Calculations at the LDA level with SIESTA 5.4.2 were used to find the strain along [110] under uniaxial stress for which the band gap of ZnAl4CdO8 (F-43m) equals 2.88 eV to within 0.02 eV. The structures used here were obtained from a preceding relaxation with PBE. The available settings are restricted to 0, +1.5, +3 and +4.5 %.

The search was started at +3 %, where 2.93 eV was found.

A second run at +4.5 % was made to determine the direction, since the first value was too high. It yielded 2.84 eV. The target of 2.88 eV falls between the results obtained with +3 % and +4.5 %, which are neighbouring settings, yet neither result lies within the tolerance. The nearer value, 2.84 eV, corresponds to +4.5 %. An estimate of approximately +3.8 % is obtained by linear interpolation.